Among 11 films with (110) faces that contain phosphorus, the aim was a work function of 4.161 eV to within 0.050 eV. Each candidate was calculated in turn with PBEsol in GPAW 26.7.0.

Each candidate's mean nearest-neighbour distance, taken from earlier calculations, is given in the table.

```
candidate,crystal structure,film,mean nearest-neighbour distance (Å)
NbP(110),I4_1md,10.6 Å,2.47
AgAsPI(110),Pmm2,8.2 Å,2.44
InP(110),rock salt,3.9 Å,2.53
WP(110),I4_1md,3.4 Å,2.38
ScP(110),rock salt,7.4 Å,2.55
Al5Sb2P3(110),–,"10 Å, Sb at the surface",2.39
RhPSe(110),P2_13,8.2 Å,2.29
BP(110),zinc blende,4.8 Å,1.92
RuP2(110),Pnnm,7.7 Å,2.32
TaNbP2(110),Pmm2,3.5 Å,2.45
TaP(110),I4_1md,5.9 Å,2.46
```

For films with (110) faces that contain phosphorus, a larger mean nearest-neighbour distance had mostly come with a smaller work function in earlier results, so the search followed that trend. First, RuP2(110) was calculated and gave 4.868 eV. To bring the value down, we picked InP(110), with a larger mean nearest-neighbour distance of 2.53 Å, and obtained 4.683 eV. This was too high, so the next candidate had a larger mean nearest-neighbour distance: ScP(110), at 2.55 Å. It gave 4.195 eV. This was the crystal the search had been looking for, found after three runs.